Which of the 11 crystals of three elements reaches a band gap of 3.4 eV, within 0.2 eV, follows from calculations with HSE06 in VASP 6.6.1, run for one candidate at a time. The crystal structures come from an earlier relaxation with a different method, LDA.

The following table lists the mean atomic mass of each candidate, which is already known.

| candidate | mean atomic mass (u) |
|---|---|
| ZnGeN2 (Pna2_1) | 41.51 |
| SiGeO4 (Cmmm) | 27.45 |
| MgGeO3 (R-3) | 28.99 |
| Ge5Te4S (Cm) | 90.56 |
| Al3InN4 (Pm-3m) | 31.47 |
| W3MoO12 (I4mm) | 52.47 |
| GaBiN2 (P3m1) | 76.68 |
| ZnCdTe2 (R3m) | 108.25 |
| LiBTe2 (P3m1) | 68.24 |
| Al3As2P (Imm2) | 43.63 |
| In3As2P (I-4m2) | 87.55 |

The search relies on a trend from earlier results for crystals of three elements: where the mean atomic mass is higher, the band gap is mostly smaller. The first result, for Ge5Te4S, is 0.6 eV. The value is too low, so W3MoO12, with a lower mean atomic mass of 52.47 u, comes next and gives 1.3 eV. That is too low, so the next candidate has a lower mean atomic mass: SiGeO4, with a mean atomic mass of 27.45 u. It gives 5.5 eV. A straight line through the last two results puts the target at a mean atomic mass of about 39.96 u. Among the remaining candidates, ZnGeN2 comes nearest (41.51 u) and gives 3.4 eV. This crystal meets the target of 3.4 eV, so no further candidate follows.